We sought the biaxial strain in the (010) plane at which the mean nearest-neighbour distance of Si7Ge4Sn3 (Cm) reaches 2.4796 Å, within 0.0020 Å, using PET-OMat-S calculations in UPET. Runs can be carried out only at 0, +1.2, +2.4 and +3.6 %, with no intermediate settings.

A first calculation at 0 % gives a value of 2.4480 Å. So far the value is too low. It is known that stretching a crystal usually moves its atoms apart, and the search therefore continues with +1.2 %, for which we obtain 2.4635 Å.

The linear estimate based on the last two runs is about +2.4 %, and the closest setting that can be used, +2.4 %, gives 2.4796 Å. With this result inside the tolerance, the search stops, having taken three runs in total.